This section identifies a crystal among 10 crystals of space group Cc whose minimum direct gap equals 4.4 eV within 0.1 eV. Each candidate is calculated in turn with PBEsol in GPAW.

Earlier calculations give the following values of volume per atom for the candidates.

| candidate | volume per atom (Å³) |
|---|---|
| Na4GeO3 | 15.36 |
| Na4PbO3 | 17.23 |
| Al2S3 | 21.29 |
| SiGeO4 | 15.06 |
| AlInO3 | 15.05 |
| GaAgTeSe | 27.01 |
| AlAuSeS | 22.00 |
| BaPCl | 29.71 |
| GaAuS3 | 20.94 |
| Na4SnO3 | 16.64 |

The choice of candidates follows a trend seen in earlier results for crystals of space group Cc. In these, a larger volume per atom usually comes with a smaller minimum direct gap.

For Al2S3, the first candidate, the calculation gives 2.8 eV. To bring the value up, we move to SiGeO4, which has a smaller volume per atom (15.06 Å³). Its result is 4.4 eV. The value matches the target of 4.4 eV within the tolerance, so this crystal ends the search after two runs.